## Target longitudinal speed of sound within crystals of four elements: candidate search

From 11 crystals of four elements, a crystal with a longitudinal speed of sound of 6.068 km/s, within 0.090 km/s, is to be found. Candidates are calculated singly with PBEsol in the unnamed code. For each candidate, the volume per atom from previous calculations is shown in the table below.

```json
[
  {"candidate": "Al2GaCu3S6", "structure": "C2/m", "volume per atom (Å³)": 18.485},
  {"candidate": "Zr4Al2CN", "structure": "P-3m1", "volume per atom (Å³)": 16.533},
  {"candidate": "MgPbAsP", "structure": "I2_12_12_1", "volume per atom (Å³)": 27.530},
  {"candidate": "SrCuAgGe2", "structure": "I-4m2", "volume per atom (Å³)": 19.479},
  {"candidate": "Al2In2As3P", "structure": "Pm", "volume per atom (Å³)": 24.611},
  {"candidate": "PtIrWMo", "structure": "Pmmm", "volume per atom (Å³)": 14.779},
  {"candidate": "MgGePN", "structure": "P3m1", "volume per atom (Å³)": 16.725},
  {"candidate": "K4IBr2Cl", "structure": "I4/mmm", "volume per atom (Å³)": 31.540},
  {"candidate": "Zn3HgSeS3", "structure": "P3m1", "volume per atom (Å³)": 21.423},
  {"candidate": "MnFePdSi", "structure": "F-43m", "volume per atom (Å³)": 12.254},
  {"candidate": "AlIn2AsP2", "structure": "P3m1", "volume per atom (Å³)": 24.502}
]
```

Earlier results for crystals of four elements show that those with a larger volume per atom mostly have a lower longitudinal speed of sound. This is used to guide the choice of candidates.

1. For AlIn2AsP2, the first candidate, the longitudinal speed of sound comes out as 5.047 km/s.
2. Too low. A smaller volume per atom is chosen next, that of SrCuAgGe2 (19.479 Å³), which yields 4.331 km/s.
3. Contrary to the rule of thumb, SrCuAgGe2 lies further from the target, which shows that the volume per atom alone does not decide. The search goes on. Since the value is too low, PtIrWMo is calculated next for its smaller volume per atom of 14.779 Å³. The result is 5.630 km/s.
4. A straight line through the last two results puts the target at a volume per atom of about 13.194 Å³. MnFePdSi comes nearest among those left (12.254 Å³) and gives 6.074 km/s.

The crystal sought is thus identified after four runs.